Task: find the biaxial strain in the (0001) plane that gave PtSnSeS3 (P3m1) a band gap of 1.01 eV, to within 0.01 eV. The calculations were done with GLLB-SC in GPAW 26.7.0. The calculations started from structures that had been relaxed with PBE+D3(BJ). Only -0.8, 0, +0.8 and +1.6 % were open to calculation, so the answer had to be chosen from among these values.

The search started with a run at 0 %, which gave 1.08 eV. Too high, but one run alone did not reveal which way to move. A run at +0.8 % followed and gave 1.00 eV. This was within the tolerance of the target, and the search ended after two runs.